The question here is at which biaxial strain in the (110) plane the density of Ba2HfTiO6 (P4/mmm) reaches 7.49 g/cm³, within 0.02 g/cm³. We answer it with PBEsol calculations in VASP. The settings available for a run are -3, -2, -1 and 0 %, and nothing in between.

Our first setting is 0 %, which gives 7.38 g/cm³. So far the value is too low, and stretching a crystal usually lowers its density. That points to -2 % as the next setting, and it gives 7.59 g/cm³. Going by a straight line through the two latest results, the target should be at roughly -1.0 %. So we take -1 %, the nearest available, and obtain 7.48 g/cm³. That is close enough to 7.49 g/cm³, and the search ends after three runs.